# Tuning the mean nearest-neighbour distance of Ba2SrTi3O9 (Amm2) by strain along [100] under uniaxial stress

At which strain along [100] under uniaxial stress does the mean nearest-neighbour distance of Ba2SrTi3O9 (Amm2) come to 2.0639 Å? The answer is found by calculations with r2SCAN in VASP. A deviation of up to 0.0009 Å is accepted. Calculations are restricted to the settings -2.25, -1.5, -0.75 and 0 %.

A first calculation is made at -2.25 %. It returns 2.0574 Å. The value so far is too low. Since stretching a crystal usually moves its atoms apart, the next setting is taken from the side this points to. That setting is -0.75 %. It gives 2.0704 Å. The linear estimate through the two latest points is -1.50 %. Rounded to an available setting, this is -1.5 %. The calculation there gives 2.0639 Å. This value lies within the tolerance. The search is complete after three runs.